### Which of the crystals of space group P-3m1 that contain selenium reaches the wanted elastic constant C13

Among 12 crystals of space group P-3m1 that contain selenium, one with an elastic constant C13 of 30 GPa (tolerance 1 GPa) is wanted. Candidates are calculated singly with PBE+D3(BJ) in VASP. Known values of formation energy from earlier calculations are collected here for all candidates.

```
candidate	formation energy (eV/atom)
ReTeSe	0.0705
Hf2TiSe6	-1.2468
ZrSnSe4	-0.8526
HfSnSe4	-0.8473
GeSeS	-0.2351
Mo2Se3S	-0.7534
ZrHf3Se8	-1.3373
In2Se2S	-0.5166
Hf2Se3S	-1.4252
ZrTiSe4	-1.2090
NbTeSe	-0.6274
Hf2TeSe3	-1.2009
```

For crystals of space group P-3m1 that contain selenium, earlier results link a higher formation energy to a higher elastic constant C13 in most cases. This trend guides which candidate is tried next. The search begins with ZrHf3Se8, whose elastic constant C13 is 9 GPa. That is too low, so a crystal with a higher formation energy comes next: GeSeS, with a formation energy of -0.2351 eV/atom. It gives 15 GPa. Too low. The next candidate, ReTeSe, has a higher formation energy of 0.0705 eV/atom and gives 37 GPa. No untried candidate has a formation energy between -0.2351 eV/atom and 0.0705 eV/atom, which is where the results and the search rule place the wanted crystal. The search therefore stops after three runs. Of all results, the one for ReTeSe came closest, at 37 GPa.